For 10 crystals that contain magnesium, the band gap is not yet known. The crystal that reaches 5.8 eV, within 0.2 eV, is located by calculating the candidates successively with PW91 in GPAW 26.7.0. Structural relaxation preceded these calculations and was carried out with PBEsol.

The following table gives the mean atomic mass of every candidate, which is available beforehand:

\begin{tabular}{lr}
\hline
candidate & mean atomic mass (u) \\
\hline
Ba2Mg4PbSb3 (P-4m2) & 94.44 \\
Mg3Ni3As4 (P-43m) & 54.87 \\
MgTeH2O5 (C2/c) & 25.99 \\
MgCdO2 (R-3m) & 42.18 \\
MgScPtSi (P6\_3mc) & 73.11 \\
KMgF3 (cubic perovskite) & 24.08 \\
MgH2SO5 (C2/c) & 15.38 \\
Mg7CdTe2Se2S4 (Pm) & 51.50 \\
Mg3PbS4 (Pm-3m) & 51.04 \\
MgO (wurtzite) & 20.15 \\
\hline
\end{tabular}

The selection is guided by a trend found earlier for crystals that contain magnesium: those with a higher mean atomic mass tend to have a smaller band gap.

The first candidate is MgTeH2O5, for which the band gap comes out as 2.5 eV. This is too low, so a crystal with a lower mean atomic mass is taken next: MgH2SO5, whose mean atomic mass is 15.38 u. It gives 5.8 eV. The search thus ends with this crystal, whose value matches the target of 5.8 eV within the tolerance.